## On the biaxial strain in the (100) plane required for a given volume per atom in Zr3HfO8 (Pmm2)

This page records a search for the biaxial strain in the (100) plane that brings the volume per atom of Zr3HfO8 (Pmm2) to 11.36 Å³ (tolerance 0.02 Å³), using PBEsol as implemented in VASP 6.6.1. Results can be obtained at 0, +0.8, +1.6 and +2.4 %, but not at intermediate or further settings.

A first calculation at 0 % gives a value of 11.02 Å³. The result up to this point is too low. Given that stretching a crystal usually gives it more volume, the setting +1.6 % is taken next, and it gives 11.24 Å³. From a linear estimate based on the last two runs, about +2.47 % is expected to give the target. The calculation is therefore run at +2.4 % and returns 11.35 Å³. As this lies within the tolerance around the target value, 11.36 Å³, the search stops here after three runs.